Finding a crystal with a set bulk modulus among crystals with the cubic perovskite structure

Of 13 crystals with the cubic perovskite structure, we looked for one with a bulk modulus of 61.2 GPa to within 6.0 GPa, calculating the bulk modulus with PBEsol in VASP 6.6.1 for one candidate at a time. The formation energy of each candidate was known from earlier calculations:

```
candidate	formation energy (eV/atom)
BaSnO3	-2.31
CsMnF3	-2.53
CsSnCl3	-1.49
CsPbI3	-1.16
LiCdF3	-2.10
RbZnF3	-2.55
CsCdCl3	-1.53
ScAgO3	-0.89
CsCdBr3	-1.37
NaMnH3	0.05
RbCdBr3	-1.32
SrMoO3	-2.54
TlPbBr3	-0.85
```

Earlier results for crystals with the cubic perovskite structure showed that those with a higher formation energy mostly had a lower bulk modulus, and this guided the choice.

First, RbZnF3 was calculated and gave 79.8 GPa.

The value exceeded the target, so we moved to a higher formation energy and took BaSnO3 (-2.31 eV/atom), which gave 150.9 GPa.

For BaSnO3, the value went the wrong way, which showed that the formation energy was not the only factor. We carried on. To bring the value down, we picked CsPbI3, with a higher formation energy of -1.16 eV/atom, and obtained 17.4 GPa.

The linear estimate pointed to a formation energy of about -1.54 eV/atom. Among the remaining candidates, CsCdCl3 was nearest with -1.53 eV/atom, and it gave 35.9 GPa.

Following a straight line through the last two points to a formation energy of about -2.04 eV/atom, we chose LiCdF3 (-2.10 eV/atom). The result was 64.3 GPa.

This was the crystal the search had been looking for, found after five runs.